**Identification among crystals that contain iron of a crystal with a given net spin moment per atom**

From a set of 10 crystals that contain iron, a crystal with a net spin moment per atom of 0.332 μB (tolerance 0.080 μB) is sought. The calculations are carried out with LDA in Elk, for one candidate at a time. Relaxation of the crystal structures had been carried out beforehand with PBEsol. Previous calculations give the following values of the density of states near the Fermi level for the candidates.

| candidate | structure | DOS within 0.2 eV of the Fermi level (states/eV per atom) |
|---|---|---|
| GaFeCo2 | Heusler | 0.4 |
| GaFe2Au | Heusler | 1.0 |
| FeSe | NiAs type | 1.1 |
| InFe3C | Pm-3m | 1.5 |
| VFe | CsCl type | 1.5 |
| Fe3Pd | Cu3Au type | 1.2 |
| AlFe | CsCl type | 1.1 |
| FeNi | CsCl type | 2.1 |
| Fe3Ni | Cu3Au type | 2.1 |
| FeO | rock salt | 0.8 |

For crystals that contain iron, previous results show a tendency for the net spin moment per atom to be smaller where the density of states near the Fermi level is higher. This is used to guide the search. The search begins with GaFeCo2, for which the calculated net spin moment per atom is 1.222 μB. With the value too high, GaFe2Au is chosen next for its higher density of states near the Fermi level of 1.0 states/eV per atom. The calculation returns 1.052 μB. Too high, so VFe is tried next, with a higher density of states near the Fermi level of 1.5 states/eV per atom. Its result is 0.345 μB. The result is within the tolerance, and the search ends with this crystal.